Search over biaxial strain in the (001) plane for a chosen density of BaCu2SnSe4 (Ama2)

Which biaxial strain in the (001) plane gives BaCu2SnSe4 (Ama2) a density of 5.338 g/cm³, within 0.010 g/cm³? Each run is a PBE calculation in VASP 6.6.1. The available settings are -3, -2, -1 and 0 %, and no runs can be made at other values.

At 0 % the calculation gives 5.268 g/cm³.
The last result is too low, and stretching a crystal usually lowers its density. The next run therefore uses -2 % and gives 5.416 g/cm³.
A straight line through the last two runs reaches the target at about -0.9 %. Nearest available setting: -1 %, giving 5.342 g/cm³.
That is near enough to 5.338 g/cm³, so the search ends after three runs.